At which share of I replaced by Te does the lattice parameter a of BiI (C2/m) reach 14.555 Å, within 0.030 Å? This was determined with PBE+D3(BJ) calculations in the unnamed plane-wave code. Runs are restricted to 0, 8.33, 12.5 and 25 %.

The first run, at 25 %, gives 13.903 Å. At the outermost setting the value already fell short of the target, which leaves settings on one side only. Of these, 12.5 % is run next, with a result of 14.119 Å. A further step in the same direction, to 8.33 %, gives 14.392 Å. The last step went in the right direction but not far enough, so the next run is at 0 %, which gives 14.557 Å. Since this is within the tolerance, no further runs are needed, and the search is complete after four runs.